Calculations with MACE-MPA-0 in MACE were run on 14 crystals of space group P-3m1, one at a time, to find one whose density reached 4.05 g/cm³ within 0.40 g/cm³. Before the runs, the mean atomic mass of all candidates was available, as follows.

```json
[
  {"candidate": "LiTiS2", "mean atomic mass (u)": 30},
  {"candidate": "CdPb2Te3", "mean atomic mass (u)": 152},
  {"candidate": "LaLuO3", "mean atomic mass (u)": 72},
  {"candidate": "LiZnSn2", "mean atomic mass (u)": 77},
  {"candidate": "LuYO3", "mean atomic mass (u)": 62},
  {"candidate": "HfMoN2", "mean atomic mass (u)": 76},
  {"candidate": "HfTa2N3", "mean atomic mass (u)": 97},
  {"candidate": "Ba3ZrSn2O9", "mean atomic mass (u)": 59},
  {"candidate": "KBa2Bi3O9", "mean atomic mass (u)": 72},
  {"candidate": "TaW2", "mean atomic mass (u)": 183},
  {"candidate": "LiTiTe2", "mean atomic mass (u)": 78},
  {"candidate": "Re2WO9", "mean atomic mass (u)": 58},
  {"candidate": "LiTiSe2", "mean atomic mass (u)": 53},
  {"candidate": "CrMoP2", "mean atomic mass (u)": 52}
]
```

Guide for the choice: in earlier results for crystals of space group P-3m1, those with a higher mean atomic mass mostly also had a higher density. First candidate: KBa2Bi3O9. Its density came out as 7.20 g/cm³. Result too high. Moved to a lower mean atomic mass with LiTiS2 (30 u): 3.09 g/cm³. Fitting a straight line to the last two results pointed to a mean atomic mass of about 40 u. Next was CrMoP2, with 52 u, the nearest available. Result: 6.43 g/cm³. The search ended without a match. The results so far and the rule guiding the search indicated that the wanted crystal should have a mean atomic mass between 30 u and 52 u, but none of the untried candidates fell in that range. The closest result was that of LiTiS2, at 3.09 g/cm³.